# Screening crystals of four elements for a specified formation energy

Among 11 crystals of four elements, a crystal is sought with a formation energy of −1.85 eV/atom, within a tolerance of 0.08 eV/atom. The formation energy of each candidate is calculated in turn with PBEsol, using GPAW.

Each candidate is listed below with its mean atomic mass, which does not need to be calculated.

```
candidate   structure  mean atomic mass (u)
Ga2InBiSb2       P3m1                117.79
BaTiIr6Si4     P6/mmm                120.90
Ni3IrSi3Ge         Pm                 65.65
Ba2ZnTeO6       Fm-3m                 56.36
NiPtMo2Si4         Pm                 69.75
ZrTaZnPd         P4mm                110.99
RbNaCuBr4       I-4m2                 70.23
Ta2W2CN3         Fmm2                 97.95
NaTi2BiO6       I-42m                 42.37
Cs2GeI3Cl3        R3m                 91.72
AlCd3Ni3As       Pmm2                 76.90
```

Previous results for crystals of four elements indicate that the formation energy is mostly higher where the mean atomic mass is higher. This relation informs the selection.

The first calculation, for AlCd3Ni3As, gives a formation energy of −0.02 eV/atom. Being too high, this value points to a crystal with a lower mean atomic mass. NaTi2BiO6, with 42.37 u, is calculated next and gives −2.45 eV/atom. A straight line through the preceding two results meets the target at a mean atomic mass of approximately 50.90 u. The candidate closest to this is Ba2ZnTeO6, with 56.36 u, and it yields −2.08 eV/atom. The last two results, joined by a straight line, point to a mean atomic mass of about 65.06 u. This is best matched among the remaining candidates by Ni3IrSi3Ge (65.65 u), for which the value is −0.54 eV/atom. On the basis of the results obtained so far and the criterion that guided the search, the desired crystal would be expected to have a mean atomic mass between 56.36 u and 65.65 u. None of the remaining candidates falls within this interval, and the search therefore ends without a match. The closest result was that of Ba2ZnTeO6, at −2.08 eV/atom.